### Matching a wanted minimum direct gap within crystals of three elements

This section describes a search over 12 crystals of three elements. The target is a minimum direct gap of 1.189 eV, with a tolerance of 0.080 eV, and each minimum direct gap is computed with LDA in Quantum ESPRESSO 7.5, one candidate at a time. The crystal structures had been relaxed with PBE+D3(BJ) before these calculations.

The mean atomic mass is known beforehand for all candidates and is given in the following table.

| candidate | mean atomic mass (u) |
|---|---|
| WMo3S8 (P-6m2) | 60.68 |
| ScTaCl8 (P2) | 50.95 |
| MoSeS (Cm) | 68.99 |
| Mo2TeS3 (Imm2) | 69.28 |
| Ga3P3H2 (R3m) | 38.01 |
| MgZrO3 (P4mm) | 32.71 |
| CdPtBr6 (R-3m) | 98.36 |
| CdPbO2 (P4mm) | 87.90 |
| WTeSe (P-6m2) | 130.14 |
| TaAsF8 (Cmmm) | 40.79 |
| W4Se5S3 (Cm) | 102.20 |
| WSeS (P6_3mc) | 98.29 |

In crystals of three elements, as earlier results show, the minimum direct gap mostly decreases as the mean atomic mass becomes higher. This served as our guide in the search.

The first candidate is MgZrO3, and its minimum direct gap comes out as 2.759 eV. To bring the value down, we take W4Se5S3, which has a higher mean atomic mass (102.20 u). This gives 1.218 eV. Since this crystal meets the target, we stop here.